# Finding the right minimum direct gap among crystals that contain tin

Which of 15 crystals that contain tin has a minimum direct gap of 2.966 eV, within 0.100 eV? We calculate the minimum direct gap for one candidate at a time with r2SCAN+rVV10 in VASP 6.6.1. We used crystal structures relaxed earlier with r2SCAN. For guidance, the table below gives the known mean atomic mass of every candidate.

| candidate | structure | mean atomic mass (u) |
|---|---|---|
| Si3SnO8 | P3m1 | 27.6 |
| KScSn2O6 | Amm2 | 41.7 |
| SiGeSnO6 | P1 | 35.0 |
| Si5SnC6 | R3 | 27.6 |
| Ca3ZrSn2O9 | Cmmm | 39.5 |
| GeSn3O8 | Pmmm | 46.4 |
| SnSiO4 | I4_1md | 35.1 |
| Ti3SnPb2O9 | P4/mmm | 54.7 |
| Si2GeSnO8 | Immm | 31.3 |
| TiSnPb2O6 | P4/mmm | 67.7 |
| CsLiSn4Cl10 | I422 | 60.6 |
| TiSnPb2O6 | R3m | 67.7 |
| CsSnI2Br | P4/mmm | 117.1 |
| KLiSn4Cl10 | I422 | 54.7 |
| Ca2SnPbO6 | Fm-3m | 50.2 |

Looking at earlier results for crystals that contain tin, a higher mean atomic mass usually comes with a smaller minimum direct gap. The search makes use of this.

Starting with Ca2SnPbO6, the calculation gives 0.832 eV.

With the result below the target, we try Si5SnC6, whose mean atomic mass of 27.6 u is lower. Its result is 2.980 eV.

This is the crystal we were looking for, so the search stops here.